Finding the pressure that gives AlBAs2 (R3m) a target lattice parameter c

The aim is to find the pressure at which AlBAs2 (R3m) has a lattice parameter c of 18.7495 Å (tolerance 0.0300 Å). Calculations were run with PET-OMat-S in UPET 0.3.1. The available settings are limited to 0, 5, 10, 15 and 20 GPa.

The search begins at 20 GPa, which yields 18.1548 Å. The value so far is too low. Since pressure usually shortens the lattice parameters, the next run used 10 GPa, which gave 18.3814 Å. That moved towards the target without reaching it. Going further, to 0 GPa, yields 18.7486 Å. This is within the tolerance of the target, so the search ends here.